At what share of Ga replaced by In does the shear modulus of AlGa3O6 (R3) reach 76 GPa, within 2 GPa? Calculations with PBEsol in the unnamed code are used to answer this. Calculations are available only at 0, 33.3, 66.7 and 100 %.

The search begins at 0 %, with a result of 107 GPa. The value from the first run, at the end of the range, is too high. The search therefore continues on the one remaining side with 33.3 %, which yields 94 GPa. A straight line through the two latest runs meets the target at roughly 79 %. The next run is therefore at 66.7 %, the nearest available setting, giving 87 GPa. The target is not yet reached in this direction. At 100 %, further on, the value is 77 GPa. The target value 76 GPa is reached within the tolerance, which ends the search.